This section follows a search for the share of P replaced by N that gives Al4AsP3 (Amm2) a density of 3.352 g/cm³, within 0.050 g/cm³, the density being calculated with PET-OMat-S in UPET. The calculations, however, can be carried out only at the settings 0, 33.3, 66.7 and 100 %, and the answer must therefore be sought among these values.

A first calculation at 100 % yields 3.510 g/cm³.

The search began at an end of the available settings, where the result proved too high. With every remaining option on the opposite side, the natural next step was 33.3 %, and it produced 2.911 g/cm³.

The target thus lies between the results at 33.3 % and 100 %, so the next run is made at 66.7 %, between the two. It gives 3.236 g/cm³.

Although the results for 66.7 % and 100 %, which are neighbours among the available settings, bracket 3.352 g/cm³, neither falls within the tolerance, and the search closes without success. The closer result belongs to 66.7 %, at 3.236 g/cm³, and a linear interpolation places the target at roughly 81 %.